**Screening crystals of space group C2/m for a prescribed band gap**

Among 11 crystals of space group C2/m, one is to be found whose band gap equals 2.35 eV within a tolerance of 0.20 eV. The candidates are calculated one after another, with r2SCAN in VASP. Earlier calculations provide the formation energy for every candidate, as given in the following table.

| candidate | formation energy (eV/atom) |
|---|---|
| CaZrAl8 | −0.15 |
| Zr2Hf3N5 | −2.00 |
| ZrNbSi4 | −0.51 |
| Cu3BiTe4 | −0.01 |
| HfTi3O8 | −3.48 |
| Mg2ZnCdSe2S2 | −1.08 |
| Pb5SeS4 | −0.67 |
| Ca2I3Br | −2.09 |
| HfTa2NbC4 | −0.86 |
| LaLuO3 | −3.74 |
| In3WMo2O12 | −2.02 |

Among crystals of space group C2/m, a higher formation energy has mostly been found to go with a smaller band gap. The choice of candidates is guided accordingly.

For Mg2ZnCdSe2S2, taken first, the band gap comes out as 1.10 eV.

A value below the target calls for a crystal with a lower formation energy. The choice falls on In3WMo2O12 (−2.02 eV/atom), which yields 0.36 eV.

For In3WMo2O12, the value departs from the target instead of approaching it, which shows that the formation energy is not the only factor. The search goes on. As the result is too low, HfTi3O8 is taken next, its formation energy of −3.48 eV/atom being lower. The calculation gives 2.34 eV.

The search is concluded here, as this crystal gives the required value.